We sought the strain along [0001] under uniaxial stress at which the volume per atom of AlBN2 (P3m1) reached 8.348 Å³ to within 0.009 Å³, using PBEsol calculations in Quantum ESPRESSO. Runs were possible only at -1.2, 0, +1.2 and +2.4 %.

We started at 0 %, which gave 8.218 Å³. Because stretching a crystal usually gives it more volume, and the value so far was too low, we moved to +1.2 %. It gave 8.280 Å³. A straight line through the last two runs reached the target at about +2.5 %. The nearest available setting was +2.4 %, which gave 8.346 Å³. This was within the tolerance, and the search ended after three runs.

The following table records each run in the sequence in which it was performed.

| strain (%) | volume per atom (Å³) |
|---|---|
| 0 | 8.218 |
| 1.2 | 8.280 |
| 2.4 | 8.346 |